Which of the crystals that contain cadmium has the wanted Fermi velocity

This search covers 8 crystals that contain cadmium. The target Fermi velocity is 5.55 ×10⁵ m/s, with a tolerance of 0.30 ×10⁵ m/s. One candidate at a time is calculated with MS2, using VASP 6.6.1. We already have the mean nearest-neighbour distance of each candidate from earlier calculations. The values are as follows.

| candidate | structure | mean nearest-neighbour distance (Å) |
|---|---|---|
| CdSe | rock salt | 2.833 |
| CdSnSe2 | P4/mmm | 2.898 |
| CdNi2Ru | Heusler | 2.583 |
| CdO | rock salt | 2.360 |
| Cd2Pt | antifluorite | 2.748 |
| Li2MgCd | Heusler | 2.866 |
| ZrCdCu2 | Heusler | 2.733 |
| CaCd2 | I4/mmm | 3.093 |

Among crystals that contain cadmium, a larger mean nearest-neighbour distance mostly goes with a higher Fermi velocity. Earlier results show this. We use it to choose the next candidate.

First, CdNi2Ru is calculated. Its Fermi velocity is 2.58 ×10⁵ m/s. The value is too low. We therefore choose a crystal with a larger mean nearest-neighbour distance. That crystal is ZrCdCu2, with 2.733 Å. It gives 5.72 ×10⁵ m/s. The result lies within the tolerance. So this is the crystal sought.